## Screening crystals that contain antimony for density

This entry seeks, among 15 crystals that contain antimony, one with a density of 5.52 g/cm³, within 0.10 g/cm³. The density is calculated for one candidate at a time with revPBE+D3(BJ) in VASP.

The mean atomic mass of each candidate is already known:

\begin{tabular}{lr}
\hline
candidate & mean atomic mass (u) \\
\hline
Al3Sb2As (Imm2) & 67 \\
Al2Ga3InSb6 (P3m1) & 92 \\
Sb8Te10SeS (P-1) & 118 \\
Sb4Te5S (P-1) & 116 \\
In2SbAs (R3m) & 107 \\
Sb2TeSe2 (R-3m) & 106 \\
Ga2SbAs (R3m) & 84 \\
In2AuSb3 (P-3m1) & 132 \\
In2BSb3 (P-3m1) & 101 \\
Sb4Te5Se (P-1) & 120 \\
In3Sb2As (Imm2) & 110 \\
Cu3SbP (P-6m2) & 69 \\
Ga3Sb2As (Imm2) & 88 \\
AlInSbP (Pmm2) & 74 \\
Al2SbAs (R3m) & 63 \\
\hline
\end{tabular}

The choice is guided by earlier results for crystals that contain antimony: those with a higher mean atomic mass mostly have a higher density.

The first candidate is In2AuSb3, with a density of 8.57 g/cm³.

Since the result exceeds the target, AlInSbP follows, its mean atomic mass being lower at 74 u. The result is 4.60 g/cm³.

Joining the two latest results by a straight line points to a mean atomic mass of roughly 87 u. Ga3Sb2As, with 88 u, is nearest among those left and yields 5.54 g/cm³.

Here the crystal that was looked for is found, and no further candidates are needed.